## Worked example: the thickness of a film with (110) faces at which ZnS (zinc blende) reaches a given electron affinity

Here the thickness of a film with (110) faces is varied until the electron affinity of ZnS (zinc blende) lies within 0.03 eV of 3.34 eV. Every run uses PBE and the unnamed program. The calculations can be carried out only at the following settings: 3.9, 7.7, 11.6 and 15.4 Å.

At 7.7 Å the calculation gives 3.68 eV. The value is above the target. One run alone does not show the direction to move in, so we try 11.6 Å next and obtain 3.78 eV. The last step went the wrong way, so the next run is on the other side, at 3.9 Å. It gives 3.32 eV. This meets the target of 3.34 eV within the tolerance, and the search ends after three runs.